To determine the biaxial strain in the (100) plane at which MnCdTe2 (Pmmm) attains an in-plane stress of -1.055 GPa, within 0.200 GPa, a series of PBE calculations was carried out in GPAW 26.7.0. Only the settings -2, -1, +1 and +2 % can be examined, as the runs are restricted to these values.

At +2 %, the initial run yields 1.565 GPa. It is known that more stretching needs more tensile stress. As the result so far was too high, the search continued with +1 %, yielding 0.905 GPa. A linear estimate based on the two most recent runs places the target near -2.0 %, so the next calculation is made at -2 %, the closest available setting. It yields -1.741 GPa. Drawing a straight line through the last two points suggests a setting of about -1.2 %. The calculation at -1 %, the nearest possible value, gives -0.969 GPa. That result falls within the tolerance, which brought the search to an end.

The complete series of runs, in the order in which it was carried out, is given in the following table.

```json
[
  {"strain (%)": 2, "in-plane stress (GPa)": 1.565},
  {"strain (%)": 1, "in-plane stress (GPa)": 0.905},
  {"strain (%)": -2, "in-plane stress (GPa)": -1.741},
  {"strain (%)": -1, "in-plane stress (GPa)": -0.969}
]
```